**Determination of the pressure that gives ZnSnO3 (R32) a specified mean nearest-neighbour distance**

This memo describes a search for the pressure at which ZnSnO3 (R32) has a mean nearest-neighbour distance of 2.0065 Å, with a tolerance of 0.0010 Å. The calculations use rigid-ion Morse in LAMMPS. Only the following settings can be evaluated: 0, 2.5, 5 and 7.5 GPa.

At 0 GPa, the initial run gives 2.0206 Å. At this stage the result is too high. It is known that pressure usually brings the atoms closer together. The search therefore moves to 5 GPa, where the value is 2.0069 Å. This meets the tolerance, and the search is complete after two runs.